Calculations with PET-OMAD-S in UPET were used to find at which biaxial strain in the (001) plane the in-plane stress of Cu3Ag3Sn2 (Pmm2) came to -3.016 GPa, within 0.300 GPa. At no setting other than -2, -1, +1 and +2 % was a run possible.

At +1 %, the starting point, the result was 0.793 GPa.

It was known that more stretching needs more tensile stress. As the value was too high, -1 % was chosen next, and it gave -1.340 GPa.

A linear estimate from the last two runs gave about -2.6 %, and the calculation was therefore made at -2 %, the nearest setting, yielding -3.060 GPa.

The target was reached at -2 %, where the result was -3.060 GPa. In total, three runs were made.